### Search for a given band gap among crystals that contain gallium

Among 8 crystals that contain gallium, one with a band gap of 2.46 eV, within 0.10 eV, was sought. Candidates were calculated one after another with r2SCAN, using the unnamed code.

Values of mean nearest-neighbour distance from earlier calculations were available for all candidates and are given below.

\begin{tabular}{lr}
\hline
candidate & mean nearest-neighbour distance (Å) \\
\hline
Ga2CuAuS4 (I-4) & 2.319 \\
Al3Ga2InSb4P2 (C2) & 2.547 \\
Ga4Co6Ge3Sn (C2) & 2.395 \\
GaInO3 (R-3) & 1.983 \\
Ga3In2N5 (R3m) & 1.991 \\
Ga4B3Sb7 (R3m) & 2.427 \\
GaAu5P (P4/mmm) & 2.690 \\
GaCl2 (Pnna) & 2.337 \\
\hline
\end{tabular}

For crystals that contain gallium, earlier results indicated that the band gap was mostly smaller where the mean nearest-neighbour distance was larger. This rule guided the search.

GaAu5P was calculated first. Its band gap was 0.00 eV. To raise the value, Ga2CuAuS4 was calculated next, its mean nearest-neighbour distance being 2.319 Å and thus smaller. The result was 0.81 eV. The value lay below the target, so Ga3In2N5, with a smaller mean nearest-neighbour distance (1.991 Å), followed. It gave 0.53 eV. Ga3In2N5 went against the expected trend, moving away from the target, which showed that more than the mean nearest-neighbour distance mattered. Since the value fell short of the target, the next candidate was GaInO3, with a smaller mean nearest-neighbour distance of 1.983 Å. Its result was 2.43 eV. This was the crystal sought, and the search ended after four runs.